We have 13 crystals of space group Pmmn and want one whose effective hole mass is 0.9 mₑ, plus or minus 0.1 mₑ. One candidate at a time, we calculate it with PBEsol in VASP.

From earlier calculations, we already know the band gap of each candidate:

<table>
<tr><th>candidate</th><th>band gap (eV)</th></tr>
<tr><td>K3AuGe4</td><td>0.7</td></tr>
<tr><td>Mg2Zn2OF6</td><td>3.7</td></tr>
<tr><td>K3AuSi4</td><td>0.7</td></tr>
<tr><td>LiTa3O8</td><td>3.0</td></tr>
<tr><td>CsAg2IBrCl</td><td>2.1</td></tr>
<tr><td>SiGeSn2O8</td><td>1.6</td></tr>
<tr><td>Hf2SiSnO8</td><td>2.7</td></tr>
<tr><td>Na4SeS</td><td>2.1</td></tr>
<tr><td>MgPbS2</td><td>1.0</td></tr>
<tr><td>MgCdO2</td><td>1.0</td></tr>
<tr><td>SnPbCl2O</td><td>1.6</td></tr>
<tr><td>Mg2Hg2OF6</td><td>1.9</td></tr>
<tr><td>HfTiS4</td><td>0.4</td></tr>
</table>

For crystals of space group Pmmn, the band gap and the effective hole mass have mostly risen together in earlier results: a larger band gap, a larger effective hole mass. That tells us where to look next. First we calculate Mg2Zn2OF6. The result is 2.8 mₑ. The value is above the target, so we move to SnPbCl2O, with its smaller band gap of 1.6 eV. It gives 0.9 mₑ. This is close enough to the target of 0.9 mₑ, so the search can stop with this crystal.